### Which of the crystals that contain boron has the wanted formation energy

This search goes through 11 crystals that contain boron to find one with a formation energy of -0.59 eV/atom within 0.05 eV/atom. Candidates are calculated one by one using PBEsol in VASP 6.6.1. The table below lists the mean atomic mass of each candidate, which is already known.

```json
[
  {"candidate": "ZnPbB4 (Pmmm)", "mean atomic mass (u)": 53},
  {"candidate": "LuZr2B6 (R-3m)", "mean atomic mass (u)": 47},
  {"candidate": "VCrB4 (Immm)", "mean atomic mass (u)": 24},
  {"candidate": "FeB2 (P6/mmm)", "mean atomic mass (u)": 26},
  {"candidate": "CaSnBN (P4/nmm)", "mean atomic mass (u)": 46},
  {"candidate": "B3Sb2P (I-4m2)", "mean atomic mass (u)": 51},
  {"candidate": "Al3B3PN5 (Cm)", "mean atomic mass (u)": 18},
  {"candidate": "TiTa2VB4 (P2/m)", "mean atomic mass (u)": 63},
  {"candidate": "In2B3P5 (Imm2)", "mean atomic mass (u)": 42},
  {"candidate": "AlB5N6 (R3)", "mean atomic mass (u)": 14},
  {"candidate": "AlGa2BP4 (Cm)", "mean atomic mass (u)": 38}
]
```

We can use a trend from earlier results here. For crystals that contain boron, those with a higher mean atomic mass mostly also have a higher formation energy.

The search begins with AlGa2BP4. Its formation energy is -0.31 eV/atom. Too high. We pick FeB2, whose mean atomic mass is lower at 26 u, and obtain -0.12 eV/atom. The result for FeB2 breaks the rule of thumb, a reminder that the mean atomic mass is not the only factor. The search continues. Since the result is too high, the next candidate should have a lower mean atomic mass. We take AlB5N6 (14 u) and get -1.23 eV/atom. That is too low, so we move to a crystal with a higher mean atomic mass: VCrB4, at 24 u. It gives -0.59 eV/atom. That matches the target within the tolerance, and the search ends with this crystal.